## Strain along [0001] under uniaxial stress required for a target uniaxial stress in ScTe (NiAs type)

Goal: a uniaxial stress of 0.804 GPa for ScTe (NiAs type), within 0.100 GPa, set by strain along [0001] under uniaxial stress. All runs are MACE-MPA-0 calculations in MACE. Permitted settings for the runs are -2.4, -1.2, +1.2 and +2.4 %. Intermediate values are not available.

A first calculation at -1.2 % yields -0.565 GPa.

The value is too low. Since more stretching needs more tensile stress, the next run uses +2.4 %, which gives 0.849 GPa. With this result inside the tolerance, the search ends. It took two runs.